The question is which of 8 crystals of space group C2/m has a volume per atom of 21.23 Å³, to within 0.20 Å³. The volume per atom is calculated for one candidate at a time with GPAW 26.7.0 at the PBE+D3(BJ) level.

The mean atomic mass is already known for every candidate and is listed in the following table.

| candidate | mean atomic mass (u) |
|---|---|
| ZrSnS4 | 56.36 |
| YI3 | 117.40 |
| Sb4TeSeO4 | 75.76 |
| SiSn3S8 | 53.39 |
| Zr2Sn3Se10 | 88.55 |
| GaCuCl4 | 45.84 |
| ZrHf2S6 | 71.17 |
| Pt2SnSe6 | 109.19 |

In earlier results for crystals of space group C2/m, the mean atomic masses and volumes per atom have mostly risen together, a higher mean atomic mass usually meaning a larger volume per atom. The selection follows this pattern. First in line is ZrSnS4, with a calculated volume per atom of 22.28 Å³. This is too high, so a crystal with a lower mean atomic mass is taken next: SiSn3S8, whose mean atomic mass is 53.39 u. It gives 21.27 Å³. SiSn3S8 meets the target with 21.27 Å³, after two runs.